### Required biaxial strain in its plane for a target minimum optical phonon frequency in WS2 (single layer)

This memo tracks a search on WS2 (single layer). The biaxial strain in its plane is varied until the minimum optical phonon frequency is 284.0 cm⁻¹ within 0.5 cm⁻¹. All runs use PBE in GPAW. The run grid is fixed at 0, +1, +2 and +3 %. Points between these settings cannot be run.

We begin at 0 % and get 287.2 cm⁻¹. Run one was made at an extreme setting and came out too high. That leaves settings on one side only. +2 % is next, with a result of 281.1 cm⁻¹. A straight line through the last two runs reaches the target at about +1.0 %. The nearest available setting is +1 %. It gives 284.3 cm⁻¹. The result is close enough to 284.0 cm⁻¹. The search ends here, after three runs.

All runs are listed below in the order they were made.

| strain (%) | min. optical phonon at Γ (cm⁻¹) |
|---|---|
| 0 | 287.2 |
| 2 | 281.1 |
| 1 | 284.3 |